Matching a wanted density within a set of crystals that contain tellurium

This brief records a search among 11 crystals that contain tellurium for a density of 3.73 g/cm³ (tolerance 0.06 g/cm³). Each candidate is calculated in turn with CP2K at the LDA level.

Each candidate is listed below together with its known mean atomic mass.

```
candidate    structure  mean atomic mass (u)
VGe2SbTe5         P3m1                   106
ScGeBiTe4          R3m                   120
Sc2TeSe           P3m1                    74
Mo2TeSeS2          R3m                    77
Mg3Te2Se          P3m1                    68
Zn2TeSe            R3m                    84
Sb2Te2Se          C2/m                   116
ZrTiTe4           C2/m                   108
ScSb3Te2Se4        R3m                    98
Pb4Te3S          Pm-3m                   155
ZnTe          wurtzite                    96
```

Among crystals that contain tellurium, a higher mean atomic mass has in earlier results mostly gone together with a higher density. The search makes use of this tendency. The first result, for VGe2SbTe5, is 6.65 g/cm³. The result is too high, so a crystal with a lower mean atomic mass is taken next: Sc2TeSe, with a mean atomic mass of 74 u. It gives 5.29 g/cm³. The last value being too high, Mg3Te2Se follows, with a lower mean atomic mass of 68 u. It returns 3.69 g/cm³. Since the value is sufficiently close to the target of 3.73 g/cm³, this is the crystal that was being looked for. The search required three runs.